Which of 8 crystals that contain zirconium has a transverse speed of sound of 3.8 km/s, within 0.1 km/s? I calculate the transverse speed of sound with SevenNet-l3i5 in SevenNet 0.13.0, one candidate at a time. Below, the candidates are listed with their known mean atomic mass.

| candidate | structure | mean atomic mass (u) |
|---|---|---|
| Zr2Hf3N5 | Immm | 79 |
| ZrRh3B2 | P6/mmm | 70 |
| Zr3Hf3O2 | P321 | 105 |
| BaCaZr2O6 | Pmm2 | 46 |
| Ba3Zr2HfO9 | P-3m1 | 61 |
| SrZrNi4Si4 | P4mm | 53 |
| ZrTi2TaN4 | C2/m | 53 |
| Ca2Zr2SO5 | Pmn2_1 | 37 |

I chose candidates with this in mind: among crystals that contain zirconium, earlier results show that the transverse speed of sound is mostly lower where the mean atomic mass is higher. Starting with SrZrNi4Si4, I obtain a transverse speed of sound of 2.6 km/s. The last result falls short, so I turn to Ca2Zr2SO5, whose mean atomic mass of 37 u is lower. This gives 3.8 km/s. With this result, the search is complete. This is the crystal I was after.